Screening crystals of space group Pm-3m by their density

Here 9 crystals of space group Pm-3m are checked one at a time for a density of 2.771 g/cm³, to within 0.400 g/cm³, using PBE+D4 in VASP 6.6.1. The candidates and their known mean atomic mass are as follows.

| candidate | mean atomic mass (u) |
|---|---|
| Pd3PbC | 107.69 |
| Sr3SnO | 79.51 |
| Ga | 69.72 |
| B | 10.81 |
| Ca3AsP | 45.23 |
| Au | 196.97 |
| LaB6 | 29.11 |
| Ge | 72.63 |
| Sb | 121.76 |

We can use a trend seen before in crystals of space group Pm-3m: a higher mean atomic mass mostly comes with a higher density. It points to the next candidate.

For Sr3SnO, the first candidate, the calculation gives 4.872 g/cm³.

That is above the target. A crystal with a lower mean atomic mass should help, so Ca3AsP (45.23 u) is next, giving 2.534 g/cm³.

That matches 2.771 g/cm³ within the tolerance, so this is our crystal.